For Al2GaAs2P (P3m1), the biaxial strain in the (0001) plane is sought at which the density equals 4.02 g/cm³ within 0.02 g/cm³. All runs use PBEsol in ABINIT 10.8.3. The data cover the settings -3.6, -2.4, -1.2 and 0 % and no others.

At 0 %, the starting point, the result is 3.83 g/cm³. The value so far is too low. Since stretching a crystal usually lowers its density, the next setting is −2.4 %, on the side this points to. It gives 3.97 g/cm³. A straight line through the last two runs reaches the target at about −3.3 %. The nearest available setting is −3.6 %, which gives 4.05 g/cm³. Settings −3.6 % and −2.4 % sit next to each other, and their results enclose 4.02 g/cm³ without either falling within the tolerance. Closest is −3.6 %, giving 4.05 g/cm³. A linear estimate puts the target at about −3.1 %.